Finding the share of In replaced by Al that gives GaIn3O6 (R3) a target maximum zone-centre vibration frequency

For GaIn3O6 (R3), we look for the share of In replaced by Al that gives a maximum zone-centre vibration frequency of 630.94 cm⁻¹ within 6.00 cm⁻¹, using MACE-MPA-0 calculations in MACE 0.3.16. We restrict the calculations to the settings 0, 33.3, 66.7 and 100 %, since the setup admits no others.

At 100 %, the first calculation yields 707.69 cm⁻¹. An extreme setting opens the search, and its result exceeds the target. The remaining candidates therefore all lie on one side. The protocol now runs 66.7 % and records 671.48 cm⁻¹. A straight line through the two latest runs points to about 29 %. The closest available setting, 33.3 %, returns 628.87 cm⁻¹. The result meets the target of 630.94 cm⁻¹ within the tolerance, so the search stops here.